# Which of the crystals of space group I4/mmm that contain cobalt has the wanted maximum atomic spin moment

Task: among 9 crystals of space group I4/mmm that contain cobalt, identify one whose maximum atomic spin moment is 0.75 μB to within 0.05 μB. The maximum atomic spin moment is obtained with PBE calculations in GPAW 26.7.0, one crystal at a time.

We begin with the density of states near the Fermi level of each candidate, known from earlier calculations.

| candidate | DOS within 0.2 eV of the Fermi level (states/eV per atom) |
|---|---|
| Co3Ag | 1.288 |
| Co2Cu | 0.979 |
| In2Co | 0.772 |
| Co2PdPt | 1.196 |
| CaCo2As2 | 0.553 |
| InCo2Ni | 1.317 |
| La2CoO4 | 0.396 |
| LaCo2P2 | 0.720 |
| LaCo2As2 | 0.607 |

Earlier results suggest that, for crystals of space group I4/mmm that contain cobalt, a higher density of states near the Fermi level usually comes with a larger maximum atomic spin moment, so we choose accordingly.

Starting with InCo2Ni, the calculated maximum atomic spin moment is 1.47 μB. Above target, so the next candidate has a lower density of states near the Fermi level. This is In2Co, at 0.772 states/eV per atom, giving 0.75 μB. We have found the crystal matching 0.75 μB, after two runs.